Out of 14 crystals that contain bromine, we want the one with an effective electron mass of 0.202 mₑ, give or take 0.020 mₑ. Each candidate gets its own PBE run in GPAW. Here is what earlier calculations give for the minimum direct gap of each candidate.

| candidate | minimum direct gap (eV) |
|---|---|
| K2PtBr4 (P4/mmm) | 1.4 |
| CsRbGe2Br6 (P4/mmm) | 0.7 |
| Cs2Au2IBr5 (Fmm2) | 0.6 |
| Rb2BaSrBr6 (P2_1/c) | 4.4 |
| RbAgBr2 (P-3m1) | 2.3 |
| Y2MgP2Br2 (R3m) | 1.3 |
| Cs4HBr2F (Cmmm) | 3.4 |
| CsRb3I2Br2 (I4/mmm) | 3.8 |
| KNa2SbBr6 (P4/m) | 0.9 |
| NaLiBr2 (P4/mmm) | 3.3 |
| Li4Br3Cl (Pm-3m) | 5.2 |
| Na6IBrO2 (P4/mmm) | 1.9 |
| Cs2BrCl (C2/m) | 4.4 |
| CuHgSBr (Pmma) | 0.5 |

Here is a useful trend. Among crystals that contain bromine, when the minimum direct gap is larger, the effective electron mass is mostly larger too. Earlier results show this. We follow it. First candidate: CsRbGe2Br6. Result: 0.139 mₑ. Below target. Next is Y2MgP2Br2, whose minimum direct gap is larger, at 1.3 eV. We get 0.382 mₑ. Put a straight line through the last two results. It puts the target at a minimum direct gap of about 0.9 eV. Of those left, KNa2SbBr6 comes closest, at 0.9 eV. It gives 0.190 mₑ. Good. This is the crystal we wanted.